Dependence of the volume per atom of WS2 (R3m) on biaxial strain in the (0001) plane

Calculations with GPAW at the PBE+D3(BJ) level are used to find the biaxial strain in the (0001) plane at which WS2 (R3m) has a volume per atom of 17.354 Å³ ± 0.050 Å³. The permitted settings are -3.6, -2.4, -1.2 and 0 %. No other values can be requested.

Run 1: −3.6 %, result 16.425 Å³. −2.4 % is chosen next. The value so far is too low, and stretching a crystal usually gives it more volume. The run with −2.4 % gives 16.732 Å³. A straight line through the last two runs reaches the target at about 0.0 %. The nearest available setting is 0 %, which gives 17.351 Å³. That lies within the tolerance, so no further runs are made.